### Tuning the elastic constant C11 of ZrNi2Si2 (I4/mmm) by pressure

The aim is to find the pressure at which ZrNi2Si2 (I4/mmm) has an elastic constant C11 of 300.60 GPa to within 2.00 GPa. Each run is a PBEsol calculation in VASP. Runs are restricted to 0, 2.5, 5 and 7.5 GPa, with no intermediate settings possible.

The first run, at 0 GPa, gives 277.97 GPa. At the end of the range, the first run fell short of the target. That leaves the settings on one side only. With 5 GPa, the result is 301.82 GPa. That matches the target of 300.60 GPa within the tolerance, and the search stops here.